The task is to find the biaxial strain in the (001) plane that puts the maximum zone-centre phonon frequency without LO shift of Ca3SiSe (Imma) at 300 cm⁻¹, with a tolerance of 1 cm⁻¹. We calculate with r2SCAN, using the unnamed plane-wave code. The available settings are -3, -2, -1 and 0 %. There are no runs at any other setting.

Starting point: -1 %, which gives 288 cm⁻¹. -2 % next, since the result is too low and a single run shows no direction. It gives 294 cm⁻¹. A linear estimate from the last two runs gives about -3.0 %. The closest available setting is -3 %, and it gives 299 cm⁻¹. Inside the tolerance. The search finishes after three runs.